## Searching crystals that contain magnesium for a target minimum direct gap

Which of 10 crystals that contain magnesium reaches a minimum direct gap of 1.291 eV within 0.070 eV? I address this with BLYP calculations in SIESTA, one candidate after another.

The formation energy of each candidate is known from earlier calculations and is listed in the table below.

```
candidate  structure  formation energy (eV/atom)
MgZn2O3       P6_3mc                      -2.080
Mg2CdO3         Immm                      -2.396
MgTi2O5       Cmc2_1                      -3.229
MgZrAlIr       F-43m                      -0.713
MgTiN2          P3m1                      -1.521
MgTi2O5         Pmmn                      -3.132
MgSiN2           R3m                      -0.989
MgZrInIr       F-43m                      -0.460
MgTi2O5         Cmcm                      -3.252
MgZrN2          P3m1                      -1.625
```

Among crystals that contain magnesium, a higher formation energy has mostly gone with a smaller minimum direct gap in earlier results, and I rely on this to choose among the candidates. For the first candidate, MgZrN2, the calculation gives 2.975 eV. With the result above the target, I move to MgZrInIr, whose formation energy of -0.460 eV/atom is higher. The calculation gives 1.083 eV. Drawing a straight line through the two most recent results, I place the target at a formation energy of about -0.588 eV/atom. Among those left, MgZrAlIr (-0.713 eV/atom) lies nearest and gives 1.272 eV. I therefore take this crystal as the one I was looking for, since its result meets the target within the tolerance. In total I made three runs.